**Biaxial strain in the (001) plane and the density of PbTe (rock salt)**

This entry tracks a search over biaxial strain in the (001) plane for PbTe (rock salt). The target is a density of 7.57 g/cm³ within 0.02 g/cm³, and each run uses PET-OMat-S in UPET. Runs can be done at 0, +0.75, +1.5 and +2.25 % only.

At +1.5 %, the first calculation returns 7.63 g/cm³.

Because stretching a crystal usually lowers its density, a value that is too high means stepping toward +2.25 %. Result: 7.53 g/cm³. No setting meets the tolerance. +1.5 % and +2.25 % are neighbours and bracket 7.57 g/cm³, yet both miss. The nearer one is +2.25 %, with 7.53 g/cm³. Linear interpolation puts the target at roughly +1.95 %.